### Matching a wanted longitudinal speed of sound within crystals of space group P-62m

Among 11 crystals of space group P-62m, find one with a longitudinal speed of sound of 3.9 km/s (tolerance 0.1 km/s). Calculations: PET-OMAD-S in UPET 0.3.1, one candidate per run. The volume per atom of every candidate is already known from previous calculations:

| candidate | volume per atom (Å³) |
|---|---|
| Hf3Cu4As2 | 15.10 |
| BaNaP | 27.68 |
| NbMoSi | 15.14 |
| Mg6Se5S | 19.85 |
| SrP | 27.45 |
| NaLi5 | 22.93 |
| Mg4PCl5 | 24.14 |
| YAgSn | 22.67 |
| Na5Mg | 32.97 |
| PdWGe | 14.86 |
| Pd5Mo | 14.51 |

For crystals of space group P-62m, previous calculations show volume per atom and longitudinal speed of sound mostly moving in opposite directions: a larger volume per atom, a lower longitudinal speed of sound. The choice follows from that. First candidate Na5Mg, result 3.6 km/s. As the value fell short of the target, BaNaP, whose volume per atom is smaller at 27.68 Å³, was calculated next and gave 3.9 km/s. So this one matches 3.9 km/s, and the search ends here.